Which of 10 crystals of four elements has a minimum direct gap of 0.757 eV, within 0.100 eV? Each candidate is calculated in turn. The calculations use PBEsol in VASP. Each candidate already has a calculated mean nearest-neighbour distance. The values are as follows.

| candidate | structure | mean nearest-neighbour distance (Å) |
|---|---|---|
| MgPb2Se2S | P3m1 | 2.864 |
| AlGaAsP | Pm | 2.392 |
| ZrSi2GeO8 | Cm | 1.811 |
| Sc2CuAgO4 | P-6m2 | 1.977 |
| Mg3HgTe2S2 | P3m1 | 2.565 |
| Sc2ZrPbO6 | I-42m | 2.137 |
| Al3Ga2Sb4As | Imm2 | 2.606 |
| K4NbBiCl12 | R-3m | 2.668 |
| Zr2HfTiO8 | Amm2 | 2.005 |
| Cs2Ge2I3Cl3 | P-4m2 | 2.959 |

Among crystals of four elements, a larger mean nearest-neighbour distance mostly goes with a smaller minimum direct gap. Earlier results show this. The choice of candidate follows from it.

1. First candidate: MgPb2Se2S. The calculation gives 0.540 eV.
2. The value falls short. A smaller mean nearest-neighbour distance should help. K4NbBiCl12 has 2.668 Å and gives 0.760 eV.

This crystal is the one sought. The search ends.